The task is to find, among 11 crystals that contain gallium, one whose transverse speed of sound equals 2.06 km/s to within 0.10 km/s. Candidates are calculated one after another with PET-MAD-S 1.6, using UPET. Earlier calculations provide the mean nearest-neighbour distance of each candidate, as listed below.

| candidate | mean nearest-neighbour distance (Å) |
|---|---|
| Al3Ga2In5Sb6As4 (Pm) | 2.62 |
| AlGa4P5 (I-4m2) | 2.36 |
| Al2Ga2SbAsP2 (Pm) | 2.42 |
| Na3LiGa4S8 (P-4) | 2.38 |
| Al4Ga2Sb5As (Cm) | 2.60 |
| Y2Sc5GaN8 (P4/mmm) | 2.22 |
| Al4GaInN6 (Pm) | 1.91 |
| Al5GaSb6 (P31m) | 2.67 |
| Al3Ga2InP6 (P31m) | 2.38 |
| AlGa2In3Sb6 (Cm) | 2.71 |
| Ga2InSb2As (Imm2) | 2.61 |

Earlier results for crystals that contain gallium show that those with a larger mean nearest-neighbour distance mostly have a lower transverse speed of sound, and this guides the choice among the candidates.

Beginning with Al5GaSb6, the transverse speed of sound is found to be 2.51 km/s. The last result lies above the target, which points to a crystal with a larger mean nearest-neighbour distance. AlGa2In3Sb6, at 2.71 Å, produces 2.11 km/s. This crystal fulfils the requirement, and no further candidates need to be examined.